**The biaxial strain in the (100) plane at which Ti8N5 (P-4m2) reaches a target in-plane stress**

This section looks at the in-plane stress of Ti8N5 (P-4m2). We look for the biaxial strain in the (100) plane where it equals 2.59 GPa, within 0.60 GPa. All runs use PBEsol in VASP. Only the following settings are possible for the runs: -1.5, -0.75, +0.75 and +1.5 %.

We start at −0.75 %. The result is −2.90 GPa. The value so far is too low. We know that more stretching needs more tensile stress. So the next run used +1.5 %. It gave 5.51 GPa. The last two runs give a linear estimate of about +0.72 %. The nearest available setting is +0.75 %. It gives 2.76 GPa. This is within the tolerance of the target, so the search ends.